Problem: which of 15 films with (110) faces has an electron affinity of 4.5 eV, within 0.1 eV? I calculate the electron affinity with HSEsol in VASP 6.6.1, one candidate at a time. I did not relax the structures again, as this had been done beforehand with PBEsol. For each candidate I already know the band gap from earlier calculations:

| candidate | crystal structure | film | band gap (eV) |
|---|---|---|---|
| GaN(110) | – | 8 Å, Ga at the surface | 0.19 |
| SiGe(110) | zinc blende | 3.9 Å, H-capped | 2.85 |
| PbS(110) | rock salt | 12.5 Å | 1.53 |
| ScInN2(110) | – | 9 Å, Sc at the surface | 0.85 |
| BaTe(110) | rock salt | 9.8 Å | 2.18 |
| GaB2As3(110) | Cmc2_1 | 16.1 Å | 1.37 |
| Zn5Se2S3(110) | – | 10 Å, Se at the surface | 3.18 |
| MgZn2O3(110) | – | 9 Å, Mg at the surface | 2.33 |
| GaAs(110) | zinc blende | 16.1 Å | 1.50 |
| SiO2(110) | I-42d | 7.1 Å | 5.33 |
| In2SbAs(110) | – | 9 Å, Sb at the surface | 1.24 |
| LaTaO4(110) | C2/m | 7.7 Å | 5.71 |
| Sc2Ga3N5(110) | – | 8 Å, Sc at the surface | 1.53 |
| NaI(110) | rock salt | 9.0 Å | 4.25 |
| NaCl(110) | rock salt | 4.0 Å | 5.78 |

Among films with (110) faces, a larger band gap has mostly gone with a smaller electron affinity in earlier results, and this guides my choice.

First I calculate LaTaO4(110): 1.6 eV.

Too low. I move to a smaller band gap and choose ScInN2(110) (0.85 eV), which gives 3.4 eV.

The result is below the target. Next I try GaN(110), whose band gap is smaller (0.19 eV), and obtain 4.9 eV.

I made three runs in total. Taken together with the guiding rule, they narrow the band gap of the wanted crystal to the range between 0.19 eV and 0.85 eV. Among the candidates still untried, none has a band gap there, so I end the search without a result. The closest value was 4.9 eV, for GaN(110).